**Selecting one of the films with (010) faces by its ionisation energy**

The search looks among 14 films with (010) faces for one with an ionisation energy of 7.9 eV, within 0.1 eV. Each candidate is calculated in turn with PBEsol in the unnamed code. Earlier calculations give the band gap of each candidate. The table below lists them.

```
candidate        crystal structure    film  band gap (eV)
Al4GaAs5(010)                   Cm   6.0 Å          0.210
TaNbO5(010)                 P2_1/m   5.7 Å          2.463
TiPdSi2(010)                Pmc2_1   4.8 Å          0.183
SrSnS3(010)                   Pnma   5.8 Å          1.585
Pb3SeS2(010)                  Immm  12.0 Å          1.013
GeSn4Te2S3(010)                R3m   6.2 Å          0.417
Na2PbO2(010)            P2_12_12_1  10.1 Å          2.170
ScTaO4(010)                   P2/c   5.7 Å          4.101
K4HfCS6(010)                  Imm2  17.0 Å          1.607
Sc2TiSiO7(010)                  Cm   4.3 Å          3.256
HfO2(010)                     Pnma   6.6 Å          4.766
AlGaIn2P4(010)                  Cm   4.0 Å          1.842
NbAlO4(010)                   Pnc2  11.5 Å          2.989
CdGeN2(010)                 Pna2_1  13.7 Å          1.018
```

In films with (010) faces, the band gap and the ionisation energy mostly rise together, as earlier results show. Those with a larger band gap thus tend to have a higher ionisation energy. This guided the search.

The search starts with SrSnS3(010). The result is 6.1 eV. This falls short of the target. ScTaO4(010) is chosen next, since its band gap of 4.101 eV is larger. The result is 7.3 eV. This lies below the target. A larger band gap is needed. HfO2(010) has 4.766 eV and gives 7.9 eV. This is the crystal that was looked for. No further crystals were checked.